## Searching crystals of space group P4/mmm for a given Young's modulus

Here's the question. We have 13 crystals of space group P4/mmm. Which one has a Young's modulus of 120 GPa, within 10 GPa? We calculate the Young's modulus with SevenNet-l3i5 in SevenNet 0.13.0, one candidate at a time. The table below shows the formation energy for each candidate. We have these from earlier calculations.

```
candidate   formation energy (eV/atom)
Ba2ScTaO6                       -3.128
BaCaSn2O6                       -2.123
Ca2TaAlO6                       -2.992
Ba2ZrSnO6                       -2.726
Al8NiCuMo2                      -0.238
KRu2BiO6                        -1.025
LiCuI2                          -0.642
In2Pd                           -0.363
HfTiCN                          -1.326
LiCuBr2                         -0.872
SrCaCu2S4                       -1.030
YScN2                           -1.752
LiCuCl2                         -1.047
```

We look at earlier results for crystals of space group P4/mmm. Those with a higher formation energy mostly show a lower Young's modulus. So we choose with that in mind.

Start with Ba2ScTaO6. It comes out at 218 GPa. Above target. Next is BaCaSn2O6, whose formation energy is higher, at -2.123 eV/atom. We get 204 GPa. Too high. So next we want a higher formation energy. That's HfTiCN, at -1.326 eV/atom. It gives 410 GPa. The result for HfTiCN moved away from the target. That goes against the rule of thumb. So the formation energy isn't all that counts. We keep going. With the result too high, the next pick was Al8NiCuMo2, whose formation energy was higher at -0.238 eV/atom. It gave 119 GPa. Good. This is the crystal we wanted.